The bulk modulus of 15 crystals of three elements is calculated one candidate after another with PBEsol in the unnamed code, until one is within 6.0 GPa of 60.6 GPa.

The table below lists the volume per atom of each candidate, taken from earlier calculations.

| candidate | volume per atom (Å³) |
|---|---|
| Fe2SiGe3 (I4mm) | 13.596 |
| HfCdN2 (P3m1) | 13.418 |
| HfGe5N8 (R-3m) | 10.595 |
| WSiGe (P4/nmm) | 14.137 |
| FeTeO4 (Cmmm) | 11.454 |
| Hf3CuN4 (Pm-3m) | 11.033 |
| HfV2C3 (P-3m1) | 9.858 |
| Hf2AsP (P6_3/mmc) | 18.264 |
| AlIn3Se4 (Pm-3m) | 23.517 |
| LuTaN2 (P6_3/mmc) | 11.350 |
| NbSi3N4 (Pm-3m) | 9.807 |
| TaAl2Cu (P4/mmm) | 14.549 |
| Nb6BiSb (Pm-3) | 18.332 |
| WMoB (P3m1) | 12.682 |
| Ti2CuAg (P4mm) | 15.113 |

For crystals of three elements, earlier results indicate that the bulk modulus is mostly lower when the volume per atom is larger. This rule guided the next choice.

WMoB is calculated first. Its bulk modulus is 287.4 GPa. Since the value is too high, the next candidate should have a larger volume per atom. AlIn3Se4 (23.517 Å³) is chosen and gives 61.5 GPa. The result matches the target of 60.6 GPa, so this is the crystal sought. The search took two runs.